**Screening crystals that contain copper for a given formation energy**

The question was which of these 16 crystals that contain copper reaches a formation energy of -0.85 eV/atom, give or take 0.06 eV/atom. I worked through them one by one with rev-vdW-DF2 in VASP. Here is the mean nearest-neighbour distance for each candidate, taken from earlier calculations:

| candidate | structure | mean nearest-neighbour distance (Å) |
|---|---|---|
| In2CuAg | P4mm | 2.81 |
| Al2CuGeSe5 | P3m1 | 2.56 |
| CuPbO2 | P4/nmm | 2.05 |
| Cu2AgPt | I4/mmm | 2.65 |
| Cu2ZnSnS4 | P4mm | 2.39 |
| Al2CuAg | P2/m | 2.68 |
| ZnCuSnO3 | P4mm | 2.03 |
| TiZnCu2S4 | I-42m | 2.30 |
| CuBiSeCl2 | Cmcm | 2.63 |
| MgCuO2 | Amm2 | 2.02 |
| CdCu2PbO4 | P4mm | 2.05 |
| Cu2NCl | P-6m2 | 2.03 |
| CuS | wurtzite | 2.24 |
| Cu2SeS | P3m1 | 2.29 |
| InCu2Au | P4/mmm | 2.75 |
| MgCuO2 | P4/nmm | 1.97 |

The choice was guided by earlier results on crystals that contain copper: those with a larger mean nearest-neighbour distance mostly also have a higher formation energy.

I began with CuBiSeCl2 and found a formation energy of -0.67 eV/atom. Too high. Next I took Al2CuGeSe5, whose mean nearest-neighbour distance is smaller (2.56 Å), and got -0.51 eV/atom. Al2CuGeSe5 moved the result away from the target despite its mean nearest-neighbour distance, which shows that mean nearest-neighbour distance isn't the whole story. The search went on from there. Since that is too high, we choose Cu2ZnSnS4, with a smaller mean nearest-neighbour distance of 2.39 Å, and obtain -0.20 eV/atom. Cu2ZnSnS4 went the wrong way, contrary to what I expected from its mean nearest-neighbour distance. So mean nearest-neighbour distance is only part of the picture, and I continued. To bring the value down I take CuPbO2, whose mean nearest-neighbour distance of 2.05 Å is smaller. It yields -0.87 eV/atom. So this one fits, and I did not need to look further.